The biaxial strain in the (001) plane at which LaSc (P4/mmm) reaches a target maximum zone-centre phonon frequency without LO shift

At which biaxial strain in the (001) plane does LaSc (P4/mmm) have a maximum zone-centre phonon frequency without LO shift of 166.6 cm⁻¹, within 0.5 cm⁻¹? We answer this question with PBEsol calculations in GPAW. We can only run the calculations at -2, -1, 0, +1 and +2 %.

We start at 0 % and obtain 164.6 cm⁻¹. This is too low, and one run does not show which way to move, so we make a second run at -1 %. It gives 162.2 cm⁻¹. From a linear estimate based on the last two runs, we expect the target near +0.8 %. We run at +1 %, the closest available setting, and obtain 166.7 cm⁻¹. This meets the target of 166.6 cm⁻¹ within the tolerance, and the search finishes after three runs.